We look among 10 films that contain carbon for an ionisation energy of 5.854 eV within 0.090 eV, calculating one candidate after another with PBE in VASP 6.6.1. Each candidate's mean nearest-neighbour distance, taken from earlier calculations, is listed below.

| candidate | crystal structure | film | mean nearest-neighbour distance (Å) |
|---|---|---|---|
| Si5SnC6(10-10) | P31m | 14.3 Å | 1.88 |
| CaAl2C2(110) | P2/m | 5.0 Å | 2.05 |
| SiSnC2(110) | I-42d | 10.1 Å | 1.94 |
| PbCO3(001) | Pnma | 17.1 Å | 1.55 |
| Si3C(11-20) | R3m | 3.4 Å | 1.91 |
| CaBe2CS(11-20) | P3m1 | 6.9 Å | 1.92 |
| MgAl2C2(10-11) | P-3m1 | 10.5 Å | 2.08 |
| Si2GeC(11-20) | P3m1 | 7.0 Å | 2.05 |
| Cs2TeC2SN2(100) | – | 8 Å, Te at the surface | 1.86 |
| Al2Ga2C3(11-20) | R-3m | 5.0 Å | 1.96 |

In earlier results for films that contain carbon, mean nearest-neighbour distances and ionisation energies mostly move in opposite directions, a larger mean nearest-neighbour distance going with a lower ionisation energy. This guides the choice.

For Al2Ga2C3(11-20), tried first, the ionisation energy comes out at 4.714 eV. Below the target, so a smaller mean nearest-neighbour distance is needed: Si5SnC6(10-10), at 1.88 Å, gives 5.860 eV. This is the crystal sought. The search took two runs.